Which pressure gives Si3GeSnC3 (P3m1) the wanted density

The task was to set the pressure so that Si3GeSnC3 (P3m1) had a density of 4.698 g/cm³, within 0.020 g/cm³. Calculations with SevenNet-l3i5 in SevenNet 0.13.0 answered it. Runs were possible only at 0, 3, 6, 9 and 12 GPa.

The search began at 0 GPa, which gave 4.508 g/cm³.
The current value was too low. The next step followed from the fact that pressure raises the density. We chose 6 GPa. It gave 4.701 g/cm³.
That met the tolerance. The search was over after two runs.